# Searching films with (11-20) faces that contain selenium for a crystal with a given ionisation energy

This report follows a search among 9 films with (11-20) faces that contain selenium. The target is an ionisation energy of 5.64 eV within 0.03 eV, and we calculate each candidate with r2SCAN in VASP.

Earlier calculations provide the band gap of each candidate, listed below.

```
candidate         crystal structure   film  band gap (eV)
MgCdSeS(11-20)                 P3m1  6.2 Å          2.771
In4CdP4Se(11-20)                R3m  4.2 Å          2.110
CdHgTeSe(11-20)                P3m1  4.6 Å          2.067
MgZn4SeS4(11-20)                R3m  5.8 Å          2.962
Cd2TeSe(11-20)                 P3m1  4.4 Å          2.581
MgHgTeSe(11-20)                 R3m  6.7 Å          1.758
Sn3TeSeS(11-20)                P3m1  6.4 Å          0.596
ZnHgTeSe(11-20)                P3m1  8.6 Å          1.411
MgPbSe2(11-20)                 R-3m  8.1 Å          2.136
```

Among films with (11-20) faces that contain selenium, a larger band gap mostly goes with a higher ionisation energy, according to earlier results. The search uses this to pick candidates.

For Cd2TeSe(11-20), the first candidate, we get 5.97 eV. To bring the value down, we take In4CdP4Se(11-20), a crystal with a smaller band gap of 2.110 eV. The result is 5.64 eV. This crystal meets the criterion, and the search closes.